Finding a crystal of the right elastic constant C13 among crystals that contain silicon

The question is which of 11 crystals that contain silicon has an elastic constant C13 of 28.33 GPa to within 4.00 GPa. The elastic constant C13 is obtained candidate by candidate from PET-MAD-S 1.6 calculations in UPET.

From earlier calculations, the formation energy of each candidate is already known, and the values are listed below.

```
candidate   structure  formation energy (eV/atom)
Li2SiN2        I4/mmm                     -0.5004
Si4Ge7Sn         P3m1                      0.0659
Si3Sn4Pb9        P3m1                      0.2570
Ta2Si3Ge         P4mm                     -0.2906
Si5PbC6          P3m1                      0.1184
TiMoSiC           R3m                     -0.5161
TiSi2C3          P3m1                     -0.2643
Si9Ge5            R3m                      0.0055
Si7PbC8          P3m1                      0.0127
CdSiAs2          P3m1                     -0.0186
Zr2Mo2SiC3     P6_3mc                     -0.5288
```

For crystals that contain silicon, earlier results indicate that the formation energy and the elastic constant C13 mostly move in opposite directions, with a higher formation energy going with a lower elastic constant C13. We let this guide the search. The search starts with Si9Ge5, for which the result is 39.21 GPa. That is too high, so the next candidate should have a higher formation energy: Si4Ge7Sn, with 0.0659 eV/atom, which gives 29.37 GPa. The search is thus finished after two runs, since this crystal is the one we set out to find.